Searching among films with (010) faces for a prescribed electron affinity

We seek, among 10 films with (010) faces, a crystal with an electron affinity of 3.542 eV to within 0.100 eV. Each candidate is calculated in turn with PBE0@PBE, using GPAW. The crystal structures used here had been relaxed beforehand with PBEsol.

The band gap of each candidate is already known from earlier calculations and is listed in the following table.

```
candidate           crystal structure    film  band gap (eV)
GaIn2As2P(010)                     Cm   4.2 Å          2.966
AlGa2N3(010)                     Immm   8.3 Å          2.811
Li4TaAlO6(010)                   Amm2  10.3 Å          5.949
Ba2LaSbO6(010)                   C2/m   9.1 Å          4.314
Al2GaIn3As3P3(010)                 Cm   6.1 Å          1.697
SiGeO4(010)                        Pc   7.1 Å          5.718
MgSiN2(010)                    Pna2_1   9.7 Å          4.958
Ga5InAs6(010)                      Cm  12.2 Å          2.110
Rb2K3Cl5(010)                    C2/m   8.0 Å          6.166
YTaO4(010)                       P2/c  16.3 Å          6.745
```

Earlier results for films with (010) faces show that those with a larger band gap mostly have a smaller electron affinity. This guides the choice among the candidates. The first candidate is Rb2K3Cl5(010), whose electron affinity comes out as 0.700 eV. Since the result falls short of the target, we turn to a smaller band gap and take Al2GaIn3As3P3(010), with 1.697 eV, which gives 4.235 eV. The last two results, read as a straight line, place the target at a band gap of about 2.573 eV. This points to AlGa2N3(010), the nearest of the remaining candidates at 2.811 eV, which gives 2.832 eV. Taking the last two results as lying on a straight line, one expects the target near a band gap of 2.247 eV. We therefore calculate Ga5InAs6(010), whose band gap of 2.110 eV is the closest left, and obtain 3.502 eV. That agrees with 3.542 eV within the tolerance, so this crystal is the one we were looking for.